The Fermi velocity of Re (hcp) is to be brought to 5.70 ×10⁵ m/s, within 0.01 ×10⁵ m/s, by a suitable choice of pressure. The calculations use r2SCAN in GPAW. The choice is limited to 0, 5, 10 and 15 GPa, since these are the only settings at which runs can be made.

The result of the first run, at 10 GPa, is 5.89 ×10⁵ m/s. The value is too high, but one run alone does not show the direction. A run at 5 GPa follows and gives 5.79 ×10⁵ m/s. A straight line through the last two runs reaches the target at about 0.5 GPa. The nearest available setting is 0 GPa, which gives 5.70 ×10⁵ m/s. This is within the tolerance of the target, so the search ends after three runs.

The runs described so far are gathered below, listed in the order in which they were performed.

| pressure (GPa) | mean Fermi velocity (×10⁵ m/s) |
|---|---|
| 10 | 5.89 |
| 5 | 5.79 |
| 0 | 5.70 |